Which of the crystals that contain oxygen has the wanted volume per atom

The task is to find, among 10 crystals that contain oxygen, one with a volume per atom of 10.50 Å³, within 0.30 Å³. Candidates are calculated one by one with MACE-MPA-0 in MACE. The table lists the mean atomic mass of each candidate, which is already known:

```
candidate  structure  mean atomic mass (u)
TaSbO5          Amm2                 54.67
ZrSi2SnO8         Pm                 32.84
NaAuO2          Cmcm                 62.99
MgSi2GeO7         C2                 24.10
Sc2TaVO8         I-4                 37.48
Al2O3           C2/m                 20.39
MgZnHg2O4       Pmmm                 69.36
Na5In3O4          Cm                 43.62
SiGeSnO6          P2                 35.05
MgVO3           Cmcm                 24.65
```

Among crystals that contain oxygen, those with a higher mean atomic mass mostly have a larger volume per atom. We use this trend to choose the next candidate. For the first candidate, Na5In3O4, the volume per atom is 21.89 Å³. This is too high. The next candidate should have a lower mean atomic mass. Al2O3, at 20.39 u, gives 9.66 Å³. Drawing a straight line through the last two points gives a mean atomic mass near 21.99 u. MgSi2GeO7, at 24.10 u, is the nearest remaining choice. It yields 10.65 Å³. Its result lies within the tolerance of the target value, 10.50 Å³. This crystal is the one sought.